For MoGe2 (I4/mmm), I searched for the shear strain between [100] and [001] that brings the mean nearest-neighbour distance to 2.684 Å ± 0.001 Å. All runs used PET-OMat-S in UPET 0.3.1. In this setup, runs are possible only at 0, +1.2, +2.4 and +3.6 %.

At 0 %, the first result was 2.694 Å. I started at the end of the available range and got a value that was too high. That leaves only the settings on one side, and I continued with +1.2 %, which gave 2.690 Å. I continued in the same direction to +2.4 %, since the previous step had not gone far enough. It gave 2.687 Å. From a straight line through the last two runs I expected the target near +3.6 %. The run at +3.6 %, the nearest setting, gave 2.684 Å. The result lies within the tolerance of the target, so no further runs are needed.